With PBEsol in the unnamed plane-wave code, the mean nearest-neighbour distance of 11 crystals that contain silicon is calculated in turn to find one within 0.008 Å of 2.372 Å. Known values of mean atomic mass for the candidates:

| candidate | structure | mean atomic mass (u) |
|---|---|---|
| ZnAl2SiAs4 | I-42m | 56 |
| Fe8Si7Ge | R3 | 45 |
| Co6MoSi6 | P6/mmm | 48 |
| MnAl2Si | P6_3/mmc | 34 |
| Ti4CoNi3Si4 | Pm | 45 |
| SiGe4 | Imm2 | 64 |
| Si4Ge | C2 | 37 |
| LaIr3Si2 | P6/mmm | 129 |
| LiIr2Si | Heusler | 105 |
| TiTaSi3Ge | C222 | 64 |
| ZrCo6Si3Ge3 | P-6m2 | 57 |

For crystals that contain silicon, earlier results link a higher mean atomic mass to a larger mean nearest-neighbour distance in most cases, which guides the choice of candidate. First comes Fe8Si7Ge, which gives 2.268 Å. That is too low, so a crystal with a higher mean atomic mass comes next: TiTaSi3Ge, with 64 u. It gives 2.555 Å. This is above the target. A candidate with a lower mean atomic mass should help, and Co6MoSi6 has one, at 48 u. Its result is 2.343 Å. The value is too low, so ZrCo6Si3Ge3 is tried next for its higher mean atomic mass of 57 u. It gives 2.378 Å. The search therefore ends here with the crystal sought.